Runs with MEAM in LAMMPS 22 Jul 2025 were made to find the pressure at which Cu3Pd (P4/mmm) had a mean nearest-neighbour distance of 2.546 Å, within 0.001 Å. The workflow allowed runs at 0, 1.5, 3 and 4.5 GPa and at no other settings.

At 0 GPa, the first run gave 2.554 Å.

The current value was too high, and pressure usually brings the atoms closer together. Accordingly, 3 GPa was chosen as the next setting. Its run gave 2.539 Å.

A linear estimate from the last two runs put the target at about 1.6 GPa, so the next run was made at the nearest available setting, 1.5 GPa. It gave 2.547 Å.

With 2.547 Å at 1.5 GPa, the target was met. In total, three runs were made.